Which of the crystals of space group Imma that contain lead meets a target density

Calculations with LDA in VASP 6.6.1 search 8 crystals of space group Imma that contain lead for a density of 12.0 g/cm³, within 0.3 g/cm³, one candidate at a time.

The known mean atomic mass of the candidates is collected in the following table.

| candidate | mean atomic mass (u) |
|---|---|
| BaPbO3 | 78.51 |
| AlPtPb | 143.09 |
| MgPtPb | 142.19 |
| CdPtPb | 171.56 |
| AgPtPb | 170.05 |
| InPtPb | 172.37 |
| HgPtPb | 200.96 |
| MgCdPbO4 | 58.27 |

For crystals of space group Imma that contain lead, earlier results link a higher mean atomic mass to a higher density in most cases, and the search relies on this link.

First in line is AlPtPb, with a calculated density of 12.6 g/cm³. The value lies above the target, and BaPbO3, with a lower mean atomic mass of 78.51 u, comes next. The calculation yields 8.4 g/cm³. From the last two results, a linear estimate places the target at a mean atomic mass of about 133.86 u. We choose MgPtPb, whose mean atomic mass of 142.19 u is nearest, and obtain 11.9 g/cm³. This crystal is the one the search looks for, so the search ends.